Target in-plane stress of GaN (zinc blende): scan in biaxial strain in the (110) plane

Target: in-plane stress of GaN (zinc blende) equal to 8.96 GPa (tolerance 0.90 GPa). Varied: biaxial strain in the (110) plane. Method: Tersoff, LAMMPS. The data set contains runs at -2.4, -1.2, +1.2 and +2.4 % and at no other settings.

A first calculation at +1.2 % gives 4.54 GPa. +2.4 % is chosen next. The value so far is too low, and more stretching needs more tensile stress. The run with +2.4 % gives 8.79 GPa. This is within the tolerance, and the search ends.